Which of 11 crystals of three elements has an effective electron mass of 0.45 mₑ, within a tolerance of 0.01 mₑ? To answer this, the effective electron mass of individual candidates is calculated in turn with PBE+D3(BJ) in SIESTA. Prior to these calculations, the crystal structures were relaxed with PBE.

The following table lists the band gap of the candidates, taken from earlier calculations.

```
candidate         band gap (eV)
MgZnSe2 (P6_3mc)           1.74
Ge3Sn3N8 (R-3m)            0.64
Si2GeN4 (Pm)               3.43
MgZn4O5 (R-3m)             1.34
MgZn2O3 (Cmc2_1)           1.52
SnSiO4 (I4_1md)            1.93
SiGe5N8 (R-3m)             2.07
AlInO3 (R32)               2.29
Zn5SeS4 (R3m)              1.72
Al3InO6 (Cm)               3.02
Ga7As6P (R3m)              0.41
```

Among crystals of three elements, a larger band gap has generally been found to accompany a larger effective electron mass in earlier results. The selection of candidates is guided accordingly.

The calculation for SnSiO4, taken first, gives 0.26 mₑ.

The result is below the target, which points to a crystal with a larger band gap. For Si2GeN4, with a band gap of 3.43 eV, the value obtained is 0.45 mₑ.

This crystal is therefore the one that was sought, and the search ends after two runs.